At which pressure does the density of La2NiSiO6 (P4/mmm) come to 7.21 g/cm³, within 0.01 g/cm³? We determine this with PBEsol in VASP. Calculations are possible at 0, 3, 6 and 9 GPa and at no intermediate or further settings.

The first run, at 0 GPa, gives 7.11 g/cm³.

So far the result is too low, and pressure raises the density. The search therefore continues with 3 GPa and obtains 7.21 g/cm³. With this value inside the tolerance, no further run is needed.